Density of CaAgP (P-62m) as a function of share of P replaced by As

Target: a density of 5.26 g/cm³ (within 0.04 g/cm³) for CaAgP (P-62m). The share of P replaced by As is varied and each setting is calculated with r2SCAN in the unnamed code. The entries for this crystal cover 0, 33.3, 66.7 and 100 % and no other settings.

At 100 %, the starting point, the result is 5.77 g/cm³. A value above the target at the end of the range leaves only one direction open. The run with 33.3 % comes next and gives 5.25 g/cm³. The result lies within the tolerance, and the search stops here.